The aim is the biaxial strain in the (001) plane that brings the minimum direct gap of KMgF3 (cubic perovskite) to 7.62 eV, within 0.02 eV. Calculations with PBE in VASP answer this. The structures had been relaxed with PBEsol before these calculations. Calculations are available only at 0, +1, +2 and +3 %.

The calculation at +2 % comes first and gives 7.41 eV. The result is below the target. To find the direction, a second run is made at +1 %, which gives 7.52 eV.

A straight line through the last two runs reaches the target at about +0.1 %. The nearest available setting, 0 %, gives 7.63 eV. This lies within tolerance, so the search stops after three runs.